## Selecting from crystals of space group Amm2 by formation energy

Which of 16 crystals of space group Amm2 has a formation energy of −2.545 eV/atom, within 0.100 eV/atom? We calculate the formation energy candidate by candidate with PW91 in SIESTA.

For each candidate we already know the mean atomic mass, given below:

| candidate | mean atomic mass (u) |
|---|---|
| TaNbV2O10 | 38 |
| BaTiO3 | 47 |
| Cs2Sn2Br3Cl3 | 85 |
| TiAl4Mo | 42 |
| TiAl4W | 57 |
| Cu2AuSn | 111 |
| AlIn3BiAs3 | 101 |
| Na4Au2CS | 66 |
| CaTi2PbSO5 | 46 |
| Na4Au2TeC | 78 |
| Cs2Pb2Br3Cl3 | 103 |
| Ca2Ti2SO5 | 29 |
| AlInBi2 | 140 |
| Ag2AuSn | 133 |
| La4Se3S2O2 | 81 |
| Zr2HfTiSi8 | 53 |

For crystals of space group Amm2, earlier results link a higher mean atomic mass with a higher formation energy in most cases. The next choice relies on this.

We start with Ag2AuSn. The calculation gives −0.040 eV/atom. Since the result is too high, we go to a lower mean atomic mass: Na4Au2CS, at 66 u, gives −0.178 eV/atom. This is too high, so we take a crystal with a lower mean atomic mass next: Ca2Ti2SO5, whose mean atomic mass is 29 u. It gives −3.035 eV/atom. A straight line through the last two results puts the target at a mean atomic mass of about 35 u. Among the remaining candidates TaNbV2O10 comes nearest (38 u), and it gives −2.531 eV/atom. The target is met by TaNbV2O10, with −2.531 eV/atom. In total we use four runs.